Volume per atom of MgSe (rock salt) as a function of isotropic strain

The question addressed here is which isotropic strain gives MgSe (rock salt) a volume per atom of 20.83 Å³, with a tolerance of 0.20 Å³. The answer is obtained from r2SCAN calculations in the unnamed plane-wave code. The set of admissible settings is restricted to -4.33, -1.91, -1.46, -1.32, 0, +1.44, +1.8, +2.47, +5.13 and +5.85 %.

A first calculation is carried out at 0 %. It gives 20.48 Å³. The present value is too low. As a stretched lattice has more volume per atom, the appropriate next setting is +5.13 %. The calculation at this setting gives 23.80 Å³. As the values at 0 % and +5.13 % lie on either side of the target, +1.8 % is taken as the next setting, with the result 21.61 Å³. The target is enclosed by the runs at 0 % and +1.8 %. A calculation at +1.44 %, which lies between them, gives 21.38 Å³. For the neighbouring settings 0 % and +1.44 %, the calculated values enclose the target of 20.83 Å³. Neither is within the tolerance, so the search closes without a result. The closest value, 20.48 Å³, belongs to 0 %, and a linear estimate places the target near +0.56 %.

The following table records every run described above, in the order of execution.

```
strain (%)  volume per atom (Å³)
0                          20.48
5.13                       23.80
1.8                        21.61
1.44                       21.38
```